The question was which of 15 crystals that contain silicon has a minimum direct gap of 4.075 eV, within 0.200 eV. We calculated the minimum direct gap for one candidate at a time with TPSS in Quantum ESPRESSO. Before these calculations, all structures had already been relaxed with PBEsol. Each candidate's mean atomic mass was available before the search:

| candidate | structure | mean atomic mass (u) |
|---|---|---|
| ZrSiC2 | P6_3mc | 35.8 |
| K2SiO3 | Cmc2_1 | 25.7 |
| HfSiC2 | Cm | 57.6 |
| TiSi3C4 | P3m1 | 22.5 |
| Na2SiO3 | Cmc2_1 | 20.3 |
| HfSiO4 | Cmmm | 45.1 |
| FeSi | P2_13 | 42.0 |
| MgSiN2 | I-42d | 20.1 |
| Zr3Si3N8 | R3 | 33.6 |
| SiC | wurtzite | 20.0 |
| SiO2 | I4_1/amd | 20.0 |
| RuSi | P2_13 | 64.6 |
| SiC | P3m1 | 20.0 |
| Y3Si6N11 | P4bm | 29.5 |
| ZrSiC2 | Cm | 35.8 |

The choice followed earlier results for crystals that contain silicon, in which a higher mean atomic mass was mostly accompanied by a smaller minimum direct gap.

First calculated was MgSiN2, with a minimum direct gap of 3.784 eV. This was too low, so a crystal with a lower mean atomic mass came next: SiC (wurtzite), whose mean atomic mass is 20.0 u. It gave 4.141 eV. This was the crystal we were looking for, so the search ended after two runs.